Target: an in-plane stress of −1.2 GPa for ZrTi2Pb3O9 (Pmm2), within 0.2 GPa, set by biaxial strain in the (001) plane. Runs use PET-MAD-S 1.6 in UPET. Calculations are available only at -1, -0.5, +0.5 and +1 %.

Starting at +1 % gives 2.0 GPa. Because more stretching needs more tensile stress, a value that is too high calls for a move to −0.5 %. That setting gives −0.9 GPa.

The last step went the right way but not far enough, so the next run is at −1 %, further on. It gives −1.7 GPa. Between the neighbouring settings −1 % and −0.5 %, the results pass the target −1.2 GPa without either coming within the tolerance. Setting −0.5 % comes closest, with −0.9 GPa. By linear interpolation the target would be reached at about −0.69 %.